We look for a crystal with a bulk modulus of 167.1 GPa, allowing 8.0 GPa. There are 12 candidates, all crystals that contain tantalum. The calculations use PET-OMAD-S in UPET 0.3.1, one candidate at a time. Earlier calculations provide the formation energy. The table shows it for each candidate.

| candidate | structure | formation energy (eV/atom) |
|---|---|---|
| TiTa2Al8Mo | Imm2 | -0.269 |
| Zr2TaGe2 | P4/mbm | -0.792 |
| TaNbBi2 | Cm | 0.363 |
| Ta2NbW3C5 | P1 | -0.316 |
| Ta5NbN6 | Pmm2 | -1.357 |
| Zr2Ta3Si2C3 | R3m | -0.678 |
| TaWGe | P3m1 | 0.257 |
| ScTi6Ta | P-6m2 | 0.059 |
| Hf4Ta2CN5 | P-3m1 | -1.536 |
| TiTa2NbRu4 | Cmmm | -0.384 |
| ZrTa3Si2Ge2 | Fmmm | -0.298 |
| TaGe2Sn | P3m1 | 0.600 |

Earlier results for crystals that contain tantalum help here. In these, the bulk modulus is mostly lower when the formation energy is higher.

The first candidate is TiTa2Al8Mo. Its bulk modulus comes out as 128.1 GPa. Below the target. The next candidate, Zr2Ta3Si2C3, has a lower formation energy of -0.678 eV/atom. It gives 183.4 GPa. The last two results give a straight line. The target lies at a formation energy of about -0.557 eV/atom. Of the candidates left, TiTa2NbRu4 is closest (-0.384 eV/atom). It gives 241.3 GPa. This is further from the target, not closer. So the formation energy is not the only factor. We go on with the search after TiTa2NbRu4. Because the last result is too high, we move to ZrTa3Si2Ge2, whose formation energy of -0.298 eV/atom is higher. The calculation yields 164.2 GPa. So this is the crystal we wanted. It meets 167.1 GPa.